The question taken up next concerns SiGe (zinc blende): which strain along [111] under uniaxial stress gives it a volume per atom of 20.969 Å³, to within 0.030 Å³? It is settled by calculations with PET-OMAD-S in UPET 0.3.1. Calculations are available at -2, -1, 0, +1 and +2 % and at no other settings.

We begin at 0 %, where the calculation yields 21.205 Å³.
It is known that stretching a crystal usually gives it more volume. Given a value that is too high, the search turns to -2 %, where the result is 20.959 Å³.
This lies within the tolerance of the target, and the search ends after two runs.
By interpolation between the runs, a value of exactly 20.969 Å³ lies at about -1.92 %.